**Search among crystals that contain nitrogen for a given transverse speed of sound**

To find which of 11 crystals that contain nitrogen has a transverse speed of sound of 6.003 km/s within 0.200 km/s, I calculated the candidates one by one using the chgnet package at the CHGNet 0.3.0 level. The table below lists the volume per atom of each candidate, taken from earlier calculations.

| candidate | volume per atom (Å³) |
|---|---|
| AlN (wurtzite) | 10.62 |
| TaN (rock salt) | 10.84 |
| Si3N4 (Fd-3m) | 8.42 |
| InN (rock salt) | 13.20 |
| AlN (rock salt) | 8.40 |
| WN (wurtzite) | 11.89 |
| GaInN2 (Pmn2_1) | 13.68 |
| ScIn3N4 (R3m) | 15.78 |
| WN (WC type) | 10.40 |
| VPbNO2 (P4/mmm) | 11.97 |
| Si3N4 (I-43d) | 9.75 |

Earlier results show a tendency among crystals that contain nitrogen: a larger volume per atom mostly goes with a lower transverse speed of sound. This served as a guide for the choice. A first calculation for WN (wurtzite) gave 1.656 km/s. This is too low, so I turned to a crystal with a smaller volume per atom: Si3N4 (Fd-3m), whose volume per atom is 8.42 Å³. It gave 6.020 km/s. That places the crystal within the tolerance, and the search among the candidates ended there.